# Density of SnO2 (rutile) as a function of biaxial strain in the (100) plane

Target: a density of 6.796 g/cm³ (tolerance 0.020 g/cm³) for SnO2 (rutile), adjusted through the biaxial strain in the (100) plane. Method: rigid-ion Morse, LAMMPS. The computed settings are restricted to -3, -1.5, 0, +1.5 and +3 %.

Starting at 0 %, the calculation gives 6.971 g/cm³.

The value obtained so far is too high, and stretching a crystal usually lowers its density. The search therefore moved to +3 %, where the result is 6.784 g/cm³.

The result agrees with the target of 6.796 g/cm³ within the tolerance, so no further runs were made.

An interpolation between the runs gives about +2.81 % as the setting for exactly 6.796 g/cm³.